Finding a given bulk modulus among crystals of space group R3m

The aim is to identify, among 13 crystals of space group R3m, a crystal with a bulk modulus of 39 GPa within 8 GPa, calculating the bulk modulus of one candidate after another with SevenNet-l3i5 in SevenNet. For each candidate the mean nearest-neighbour distance is already known from earlier calculations, and these values are collected in the following table.

```
candidate   mean nearest-neighbour distance (Å)
HfNbPb2O6                                  2.14
Mg3Al2O6                                   1.94
TiWN                                       2.10
AlGa6As4P3                                 2.42
Ta5NbFe7                                   2.57
Al2AsP                                     2.40
ZrHfPb2O6                                  2.13
AlBN2                                      1.66
Zn5Hg2TeS6                                 2.42
MgSnAs2                                    2.61
Al2NiCu2                                   2.53
Mg2Zn3O5                                   2.00
Bi3Sb5                                     2.98
```

For crystals of space group R3m, earlier calculations indicate that where the mean nearest-neighbour distance is larger, the bulk modulus is mostly lower. This trend steers the search.

Starting with HfNbPb2O6, the calculation gives 131 GPa.

That is too high, so a crystal with a larger mean nearest-neighbour distance is chosen next: Ta5NbFe7, whose mean nearest-neighbour distance is 2.57 Å. It gives 212 GPa.

For Ta5NbFe7 the result departed from the target against expectation, showing that the mean nearest-neighbour distance is only part of the picture. The search carries on from here. As the result is too high, the search moves to a larger mean nearest-neighbour distance and takes Bi3Sb5 (2.98 Å), which comes out at 39 GPa.

The value is close enough to the target of 39 GPa, so the search ends with this crystal.